Band gap among crystals of space group P-43m

Using vdW-DF-cx in SIESTA 5.4.2, the band gap of 9 crystals of space group P-43m is calculated one candidate at a time until one lies within 0.10 eV of 3.45 eV. Earlier calculations give the formation energy for every candidate, as shown in the following table.

| candidate | formation energy (eV/atom) |
|---|---|
| InB3Sb4 | 0.51 |
| Cd4TeSe3 | -0.43 |
| Cu3AgBr4 | -0.37 |
| LiAlF4 | -3.30 |
| Zn4Te3Se | -0.37 |
| InB3N4 | -0.56 |
| Cd4Te3Se | -0.30 |
| Zn4TeSe3 | -0.53 |
| CuAg3Br4 | -0.41 |

For crystals of space group P-43m, earlier results indicate that the band gap is mostly smaller where the formation energy is higher. The choice of candidates follows this.

A first calculation for Cd4TeSe3 gives 0.57 eV. The value is too low, so we turn to InB3N4, whose formation energy is lower at -0.56 eV/atom. Its result is 3.39 eV. This crystal satisfies the tolerance and is the one looked for, and the search concludes after two runs.